At which pressure does the lattice parameter b of Ni3PtSi4 (Pm) come to 3.364 Å, within 0.003 Å? We settle this by calculations with PET-OMat-S in UPET. Calculations are available only at the following settings: 0, 2.5, 5 and 7.5 GPa.

The search opens with a run at 0 GPa, which gives 3.402 Å. The value so far is too high. Since pressure usually shortens the lattice parameters, the next setting to try is 2.5 GPa, which gives 3.382 Å. The last two runs, joined by a straight line, suggest about 4.8 GPa. We therefore try 5 GPa, the nearest available setting, which gives 3.363 Å. With that, the target is met within the tolerance, and the search ends.

The following table gathers the runs described in this section, arranged in the order in which they were performed.

| pressure (GPa) | b (Å) |
|---|---|
| 0 | 3.402 |
| 2.5 | 3.382 |
| 5 | 3.363 |